At what biaxial strain in the (001) plane is the volume per atom of TiN (rock salt) 9.676 Å³, to within 0.030 Å³? We find out with MEAM calculations in LAMMPS 22 Jul 2025. Runs are possible only at -2, -1, 0, +1 and +2 %.

The first try uses 0 % and yields 9.521 Å³.

With the value too low, the search turns to +2 %, because stretching a crystal usually gives it more volume. The run gives 9.848 Å³.

By a straight line through the two latest runs, the target falls at about +0.9 %. The closest setting, +1 %, yields 9.684 Å³.

This lies within the tolerance, so the search ends after three runs.